Goal: among 10 crystals that contain iron, find one with a Debye temperature of 633.1 K (tolerance 6.0 K). Each candidate is calculated separately in UPET at the PET-OMat-S level.

Earlier calculations give the mean nearest-neighbour distance of each candidate:

```
candidate     structure  mean nearest-neighbour distance (Å)
FeNiP                Pm                               2.2217
FeNi2TeO6            R3                               1.9981
FePd3        Cu3Au type                               2.7491
ZrFe3Mo3Si6        Cmm2                               2.5104
CrFeNiPt           P4mm                               2.5497
MnFe3Co2Ni2        Fmmm                               2.4731
FeCo4Ni3           P3m1                               2.4621
Fe2NiPt            C2/m                               2.5591
Al3FeNi3Ag         P4mm                               2.4896
Fe3RuC4              R3                               1.9216
```

For crystals that contain iron, earlier results link a larger mean nearest-neighbour distance with a lower Debye temperature in most cases. Candidates are picked with this in mind.

1. Beginning with FeCo4Ni3 gives 458.7 K.
2. To bring the value up, Fe3RuC4 is chosen (mean nearest-neighbour distance 1.9216 Å, smaller). Result: 632.4 K.

Match found. The search ends with this crystal.